Which of 8 films with (010) faces that contain sulfur has an electron affinity of 5.32 eV, within 0.03 eV? We calculate the electron affinity one candidate at a time with HSEsol in VASP. Structural relaxation was done separately, with PBEsol. The table below lists the band gap for each candidate, as known from earlier calculations.

```
candidate,crystal structure,film,band gap (eV)
Pb3SeS2(010),Immm,12.0 Å,1.5
Ge2SeS(010),Cm,7.7 Å,1.2
SnPb2S3(010),Immm,8.8 Å,1.0
PdSeS(010),Pca2_1,17.1 Å,0.2
Pb2TeS(010),–,"8 Å, S at the surface",1.0
Ge5Te2Se2S(010),Cm,8.0 Å,1.1
Sb2TeSeS(010),P2_1/m,8.1 Å,1.8
Ge3TeSeS(010),Cm,7.9 Å,1.2
```

The choice is guided by earlier results for films with (010) faces that contain sulfur: where the band gap is larger, the electron affinity is mostly smaller. The first candidate is Ge3TeSeS(010), with an electron affinity of 4.03 eV. Too low. Moving to a smaller band gap, we try PdSeS(010) (0.2 eV) and get 5.30 eV. This crystal is the one sought, so the search ends after two runs.